Searching potassium-doped crystals for a chosen substitution energy

The goal is a substitution energy of 4.339 eV, with a tolerance of 0.200 eV, among 10 potassium-doped crystals. We work through them one by one with PBEsol calculations in the unnamed plane-wave code. Earlier calculations give us the distance to the site's neighbours for each candidate. They are collected here:

| candidate | crystal structure | defect | mean distance to neighbours (Å) |
|---|---|---|---|
| SrRuO3 | Imma | K-doped, cell of 30 atoms | 2.65 |
| CsAgF3 | I4/mcm | K-doped, cell of 30 atoms | 3.06 |
| BaSrTi2O6 | Cm | K-doped, cell of 40 atoms | 2.83 |
| CsMn2P2 | I4/mmm | K-doped, cell of 25 atoms | 3.77 |
| SrMoO4 | I4_1/a | K-doped, cell of 48 atoms | 2.69 |
| BaAgBi | P6_3/mmc | K-doped, cell of 24 atoms | 3.67 |
| LaAlO3 | R-3c | K-doped, cell of 40 atoms | 2.75 |
| Ba3Al3Ga2 | P6_3/mmc | K-doped, cell of 32 atoms | 3.52 |
| SrPt3P | P4/nmm | K-doped, cell of 30 atoms | 3.26 |
| Ba3AlAs3 | Cmce | K-doped, cell of 28 atoms | 3.44 |

Among potassium-doped crystals, a larger distance to the site's neighbours has mostly gone with a lower substitution energy in earlier results, so we can use the distance to the site's neighbours as a guide.

We start with K-doped BaAgBi, and its substitution energy comes out at 1.576 eV.

The value is below the target, so we move to K-doped SrPt3P, with its smaller distance to the site's neighbours of 3.26 Å. It gives 2.341 eV.

Since that's too low, we look for a smaller distance to the site's neighbours. For K-doped BaSrTi2O6 the distance to the site's neighbours is 2.83 Å, and the result is 4.300 eV.

Since the result is within the tolerance of the target value, this is the crystal we wanted.